At which share of Ge replaced by As does the lattice parameter b of Si3Ge2C (Cm) come to 3.642 Å, within 0.004 Å? Calculations with r2SCAN in the unnamed plane-wave code are used to answer this. Calculations are available only at the following settings: 0, 8.33, 12.5 and 25 %.

The search starts at 12.5 %, with a result of 3.662 Å. Being too high, and with the direction not yet known from one run, the result calls for a second run at 25 %. This gives 3.674 Å. Moving in the opposite direction, the next run at 8.33 % gives 3.642 Å, as the previous step led away from the target. This is within the tolerance, and the search was stopped after three runs.